We look for the biaxial strain in the (001) plane that gives LaYAl2O6 (I-42m) a density of 5.843 g/cm³, within 0.010 g/cm³. Each run is a MACE-MPA-0 calculation in MACE. Runs were possible at a fixed set of settings only. These were -0.8, 0, +0.8 and +1.6 %.

We start at 0 %. The result is 5.812 g/cm³.

It is known that stretching a crystal usually lowers its density. With the value too low, the search turns to -0.8 %. The result there is 5.870 g/cm³.

The best the search can offer is -0.8 %, with 5.870 g/cm³. It is not within the tolerance. The target of 5.843 g/cm³ lies between the results for the neighbouring settings -0.8 % and 0 %. On a straight line between those results, it would be reached at about -0.43 %.